Among 11 crystals of three elements, a crystal with an effective hole mass of 0.331 mₑ, within 0.020 mₑ, is sought. Calculations with PBEsol in Quantum ESPRESSO 7.5 are carried out for one candidate after another. Prior to these calculations, all structures were relaxed with PBE. Earlier calculations provide the minimum direct gap of every candidate. The values are shown below.

```
candidate  structure  minimum direct gap (eV)
B2PN            P3m1                    0.885
Si2SnC3         P3m1                    2.401
MgZn3O4           Cm                    1.194
Zn4CdS5          R3m                    1.364
CsReSe4     I4_1/amd                    0.643
AlGa2As3        Imm2                    0.601
ScBN2           P3m1                    2.040
HfSi5N8         R-3m                    1.824
Al5GaN6           R3                    3.515
InBN2           P3m1                    0.741
LiCuS       P6_3/mmc                    0.709
```

In the earlier results for crystals of three elements, the effective hole mass was mostly larger for crystals whose minimum direct gap is larger. This trend guided the order in which candidates were examined.

ScBN2 is calculated first. An effective hole mass of 1.094 mₑ is obtained.

A crystal with a smaller minimum direct gap is required, as the last value is too high. AlGa2As3, whose minimum direct gap is 0.601 eV, yields 0.098 mₑ.

A straight line through the last two results puts the target at a minimum direct gap of about 0.938 eV. Of the remaining candidates, B2PN comes closest with 0.885 eV, and it gives 0.322 mₑ.

The target of 0.331 mₑ is matched within the tolerance by this crystal, and the search was closed after three runs.